Finding a crystal with a given change in volume per atom among point defects in crystals that contain arsenic

The aim is to find which of 12 point defects in crystals that contain arsenic has a change in volume per atom of −2.478 %, within 0.200 %. The change in volume per atom is calculated with PBE in VASP 6.6.1, one candidate at a time. For each candidate, the distance to the site's neighbours has been computed before. The following table lists these values.

| candidate | crystal structure | defect | mean distance to neighbours (Å) |
|---|---|---|---|
| Ga3SbAs2 | P3m1 | 5.56% Sn | 2.7590 |
| Ga3In3AsP5 | Cm | 16.7% Zn | 2.4361 |
| AlGa2As2N | Imm2 | Te-doped, cell of 30 atoms | 2.6549 |
| Al2In4Sb5As | P3m1 | Ge-doped, cell of 36 atoms | 2.5838 |
| TaAs | WC type | 12.5% C, +1.5% biaxial strain in the (0001) plane | 2.4168 |
| GaIn3As4 | R3m | Fe-doped, cell of 32 atoms | 2.4881 |
| Al3Sb2As | P3m1 | Te-doped, cell of 36 atoms | 2.7613 |
| Al6GaAs7 | R3m | Zn-doped, cell of 42 atoms | 2.4802 |
| Mg2CuAgAs2 | P-4m2 | P-doped, cell of 24 atoms | 2.7243 |
| InAs | I-4m2 | 25% S, −1% biaxial strain in the (001) plane | 2.6814 |
| PdAs2 | Pa-3 | Se-doped, cell of 24 atoms | 2.5505 |
| Al4SbAs2P | P3m1 | Sn-doped, cell of 32 atoms | 2.6074 |

Earlier results for point defects in crystals that contain arsenic show that those with a larger distance to the site's neighbours mostly have a larger change in volume per atom. This trend guides the choice of the next candidate. Starting with Te-doped Al3Sb2As, we obtain 0.623 %. As the result exceeds the target, we turn to a crystal with a smaller distance to the site's neighbours, namely Se-doped PdAs2 (2.5505 Å), which yields 0.512 %. To bring the value down toward the target, we move to a smaller distance to the site's neighbours with TaAs with 12.5% C, whose distance to the site's neighbours is 2.4168 Å. Its result is −2.474 %. The result falls within the tolerance, so this crystal is the one sought, found after three runs.